The question is at which biaxial strain in the (0001) plane the density of WMoTe3Se (P3m1) reaches 8.82 g/cm³, within 0.02 g/cm³. I answered it with rev-vdW-DF2 calculations in VASP. Runs are possible only at -2.4, -1.6, -0.8 and 0 %.

Run one, at 0 %: 8.52 g/cm³. The value so far is too low. Since stretching a crystal usually lowers its density, the next run was -0.8 %, which gave 8.62 g/cm³. A straight line through the last two runs reaches the target at about -2.40 %. The nearest available setting is -2.4 %, which gives 8.83 g/cm³. This meets the target of 8.82 g/cm³ within the tolerance, and the search stops after three runs.